Among 12 crystals that contain yttrium, one with a density of states near the Fermi level of 0.41 states/eV per atom, within 0.02 states/eV per atom, was searched for by calculating candidates one by one with r2SCAN in the unnamed code. Structural relaxation had been carried out beforehand with PBEsol.

Known values of the mean atomic mass for all candidates are given in the following table.

```
candidate	structure	mean atomic mass (u)
Y2Al3SiSn	Cm	58
YMn2GeC	Cmcm	57
YRu2Si2	I4/mmm	69
YCo2Ge2	I4/mmm	70
Y2MnCrO6	P-6m2	38
LaYCo2O6	P-3m1	44
YScFe4	F-43m	60
YC2	I4/mmm	38
Y2CoNiO6	P-6m2	39
YNi	Pnma	74
Y2Mn2AlSb	Amm2	73
YMnAl	P4/nmm	57
```

Earlier results for crystals that contain yttrium show that those with a higher mean atomic mass mostly have a higher density of states near the Fermi level, and this trend guided the choice of candidates.

For YC2, the first candidate, the calculated density of states near the Fermi level is 0.24 states/eV per atom.

Being too low, the value calls for a higher mean atomic mass. For LaYCo2O6, with 44 u, the result is 0.17 states/eV per atom.

Moving away from the target, the result of LaYCo2O6 shows that the mean atomic mass is not the only relevant factor. We continued with further candidates. With the value below the target, we turned to YScFe4, whose mean atomic mass is higher at 60 u, giving 0.75 states/eV per atom.

With the value above the target, we turned to YMn2GeC, whose mean atomic mass is lower at 57 u, giving 0.41 states/eV per atom.

With this result within the tolerance, the crystal meets the target of 0.41 states/eV per atom, and no further candidates were examined.